At which share of Al replaced by In does the lattice parameter a of Al2Ga2Sb3As (R3m) come to 4.4246 Å, within a tolerance of 0.0060 Å? Calculations with PET-OMat-S, carried out in UPET, are used to answer this. Runs were possible at 0, 16.7, 66.7, 83.3 and 100 % only, and the discussion below is confined to these settings.

A first run is made at 0 %, yielding 4.3128 Å. An extreme setting was chosen for the first run, and the result falls short of the target. Consequently the search is confined to one side of the range. The next run, at 66.7 %, returns 4.4136 Å. The last step moved the value in the right direction but not far enough. The next calculation is therefore made further on, at 83.3 %, and gives 4.4431 Å. A linear interpolation between the results for 66.7 % and 83.3 % suggests that the target of 4.4246 Å would be reached at approximately 73 %. These two settings are neighbours, however, and neither yields a result within the tolerance, so the search ends without a match. The closer of them is 66.7 %, with 4.4136 Å.